Which of 14 arsenic-doped crystals has a maximum gap near the Fermi level of 1.52 eV, within 0.10 eV? To find out, we calculate the maximum gap near the Fermi level of one candidate after another with r2SCAN+D3(BJ)-ATM in the unnamed plane-wave code.

Previous calculations have established the distance to the site's neighbours of each candidate. These values are collected here.

| candidate | crystal structure | defect | mean distance to neighbours (Å) |
|---|---|---|---|
| CuPN2 | I-42d | As-doped, cell of 40 atoms | 1.7853 |
| W2SeS3 | P3m1 | As-doped, cell of 24 atoms | 2.5331 |
| ZnS | P6_3mc | As-doped, cell of 48 atoms | 2.5611 |
| Zn2PN3 | Cmc2_1 | As-doped, cell of 36 atoms | 1.7890 |
| CuBC4N4 | P-43m | As-doped, cell of 40 atoms | 1.6397 |
| CaO | rock salt | As-doped, cell of 32 atoms | 2.6404 |
| Sc4C3 | I-43d | As-doped, cell of 28 atoms | 2.5133 |
| ZnCdHgS3 | Cm | As-doped, cell of 36 atoms | 2.5520 |
| MoSe2 | R3m | As-doped, −0.75% biaxial strain in the (0001) plane, cell of 36 atoms | 2.5221 |
| Mo4Se3S5 | P3m1 | As-doped, cell of 36 atoms | 2.5265 |
| Mg2PN3 | Cmc2_1 | As-doped, cell of 36 atoms | 2.1569 |
| Sb2TeSe2 | R3m | As-doped, cell of 35 atoms | 2.9100 |
| ZnCu2SiS4 | Pmn2_1 | As-doped, cell of 32 atoms | 2.3340 |
| Zr3Se4S2 | R3 | As-doped, cell of 36 atoms | 2.6468 |

For arsenic-doped crystals, previous results indicate that the maximum gap near the Fermi level is mostly smaller where the distance to the site's neighbours is larger. This trend is used to choose candidates. We start with As-doped Mg2PN3, which gives 3.20 eV. Since the value is too high, the next candidate is As-doped Sb2TeSe2, with a larger distance to the site's neighbours of 2.9100 Å. Its result is 0.52 eV. A straight line through the last two results places the target at a distance to the site's neighbours of about 2.6290 Å. The closest remaining candidate is As-doped CaO (2.6404 Å), which gives 2.69 eV. From a linear estimate through the last two results, the target lies near a distance to the site's neighbours of 2.7858 Å. The closest remaining candidate is As-doped Zr3Se4S2, at 2.6468 Å, which gives 0.67 eV. Taken together, the results and the search rule indicate that the wanted crystal should have a distance to the site's neighbours in the range from 2.6404 Å to 2.6468 Å. None of the untried candidates has a distance to the site's neighbours in this range, so the search stops here. Of all crystals computed, As-doped Zr3Se4S2 came closest, with 0.67 eV.